### Target ionisation energy among films that contain selenium

Which of 13 films that contain selenium has an ionisation energy of 4.41 eV, within 0.08 eV? Candidates are calculated one at a time with PBEsol in VASP. The mean nearest-neighbour distance of every candidate is known from earlier calculations and is listed below.

\begin{tabular}{lrrr}
\hline
candidate & crystal structure & film & mean nearest-neighbour distance (Å) \\
\hline
PdPtSe4(010) & P2\_1/c & 5.9 Å & 2.374 \\
HgSe(10-10) & wurtzite & 15.1 Å & 2.621 \\
Mg2SeS(11-20) & R-3m & 5.6 Å & 2.577 \\
Zn2CdSeS2(100) & Imm2 & 3.9 Å & 2.297 \\
Sn4PbSe5(110) & I4/mmm & 12.0 Å & 2.804 \\
MgSe(11-20) & wurtzite & 10.5 Å & 2.527 \\
CdPbSeS(11-20) & R3m & 6.0 Å & 2.544 \\
Pb5Te2Se3(110) & C2/m & 8.3 Å & 2.907 \\
CdCu2GeSe4(100) & I-42m & 14.3 Å & 2.372 \\
PbSe(001) & rock salt & 9.2 Å & 2.961 \\
NaNbSe2(11-20) & P6\_3/mmc & 7.0 Å & 2.611 \\
Te3Se2O10(001) & – & 9 Å, Se at the surface & 1.801 \\
ZnCd4Te4Se(11-20) & R3m & 8.9 Å & 2.669 \\
\hline
\end{tabular}

Earlier results for films that contain selenium indicate that those with a larger mean nearest-neighbour distance mostly have a lower ionisation energy, and the search uses this.

The first candidate is HgSe(10-10), with an ionisation energy of 5.25 eV. This is too high, so the next candidate has a larger mean nearest-neighbour distance: Pb5Te2Se3(110), with 2.907 Å. It gives 4.70 eV. The result lies above the target, so the search moves to a larger mean nearest-neighbour distance. PbSe(001), at 2.961 Å, gives 4.45 eV. The search stops here, since this crystal matches 4.41 eV.